**Adjusting the share of Zn replaced by Hg to set the lattice parameter c of ZnS (wurtzite)**

For ZnS (wurtzite), we search for the share of Zn replaced by Hg that brings the lattice parameter c to 6.519 Å within 0.030 Å. Each run is a Stillinger-Weber calculation in LAMMPS. Only the settings 0, 25, 50, 75 and 100 % can be computed, and the search is restricted to these values.

The first run, at 100 %, gives 6.764 Å. Because the first run already sat at the end of the range and came out too high, every remaining setting lies on one side of it. We therefore continued with 75 % and obtained 6.622 Å. The last two points, joined by a straight line, suggest about 57 %. We take the nearest available setting, 50 %, which gives 6.509 Å. This meets the target of 6.519 Å within the tolerance, so no further runs are needed.